### A target band gap among crystals that contain boron

The task is to find which of 15 crystals that contain boron has a band gap of 1.4 eV, within 0.2 eV. The band gap is calculated for one candidate at a time, with rVV10 in Quantum ESPRESSO.

For reference, the table lists the volume per atom of each candidate, taken from earlier calculations.

```
candidate	structure	volume per atom (Å³)
BN	P6_3/mmc	9.144
AlB5N6	P-62m	9.836
InHgB2C2	P-3m1	13.287
BP	zinc blende	11.954
B2PN	P-6m2	12.773
BP	R-3m	12.013
BN	R3m	9.052
Al2B2AsN3	P-6m2	16.413
BP	P-6m2	16.663
BN	P-6m2	9.068
AlB2Sb3	P3m1	20.790
Al2B2AsN3	Pmm2	14.345
Al2B2SbN3	P-6m2	14.684
AlBAs2	P-6m2	24.385
InAuB2C2	P-3m1	12.773
```

To decide which candidate to try, we rely on earlier results for crystals that contain boron, in which those with a larger volume per atom mostly have a smaller band gap. BN (P6_3/mmc) is calculated first, and its band gap is 3.6 eV. That is too high, so the next candidate should have a larger volume per atom: Al2B2SbN3, with 14.684 Å³, which gives 0.0 eV. Since the result is below the target, we turn to a crystal with a smaller volume per atom, namely BP (zinc blende) (11.954 Å³). It gives 1.4 eV. For BP (zinc blende) we obtain 1.4 eV, close enough to 1.4 eV, so the search is complete after three runs.